At which thickness of a film with (110) faces does CdO (zinc blende) attain a minimum direct gap of 0.8 eV, within 0.1 eV? The question was addressed by a series of PBEsol calculations in Quantum ESPRESSO 7.5. Only the settings 5.4, 7.2, 9 and 10.8 Å can be used for the runs.

At 9 Å, the first calculation yielded 0.5 eV. A value below the target was obtained, and one run alone gives no direction, so 5.4 Å was tried next, with the result 0.8 eV. This is within the tolerance of the target, and the search was ended after two runs.